The aim is to find the strain along [0001] under uniaxial stress for which FeNi2Pt (R-3m) has a mean nearest-neighbour distance of 2.5224 Å, to within 0.0008 Å. Calculations with EAM, carried out in LAMMPS, serve this purpose. The set of permitted settings comprises -1, -0.5, 0, +0.5 and +1 % and nothing beyond these.

At +0.5 %, the first run produces a value of 2.5180 Å. The result so far is too low. The relation that stretching a crystal usually moves its atoms apart determines the side on which the search continues, and the calculation at +1 % yields 2.5222 Å. The result is therefore close enough to the target of 2.5224 Å, and the search ends after two runs.